The question is which of 11 crystals of 5 elements has a band gap of 1.43 eV, within 0.20 eV. The band gap is calculated for one candidate at a time with G0W0@PBEsol in VASP. Before these calculations, all structures were relaxed with PBEsol. The mean atomic mass of each candidate is already known. The table lists it.

```
candidate,structure,mean atomic mass (u)
ZrHfW2N4O4,P1,63.1
ScAlGaInN4,P2/m,39.1
SrCaHfGeO6,F-43m,47.5
ScAlGaInO6,R3,35.2
Al2In2SbAsP2,Pm,67.8
ZrSiGeSnO8,Pm,36.6
YScTaNbO8,P2,44.6
BaMgCdTeO6,F-43m,49.8
BaSrHfTiO6,F-43m,54.7
NaLiTiMoO6,R3,27.0
Ga2Tl2TeSe2S,Fmm2,108.2
```

The choice of candidate follows a rule for crystals of 5 elements. In earlier results, a higher mean atomic mass mostly came with a smaller band gap.

The calculation for ZrSiGeSnO8 comes first. Its band gap is 3.73 eV. This is above the target. The next candidate should have a higher mean atomic mass. The choice is ZrHfW2N4O4 (63.1 u), which gives 1.45 eV. This crystal meets the target of 1.43 eV. The search ends here.